The aim is a density of 22.253 g/cm³ for Ir (hcp), within 0.050 g/cm³, and the pressure needed for it is determined by calculation (r2SCAN, VASP). The runs are limited to 0, 5, 10, 15 and 20 GPa, and no other settings can be calculated.

A first run was made at 5 GPa, giving 22.519 g/cm³. It is known that pressure raises the density. As the current value is too high, 0 GPa is chosen for the next run, and a value of 22.230 g/cm³ is obtained. The target is met at 0 GPa, with 22.230 g/cm³. In total, two runs were made. By interpolation between the runs, a value of exactly 22.253 g/cm³ is expected at about 0.40 GPa.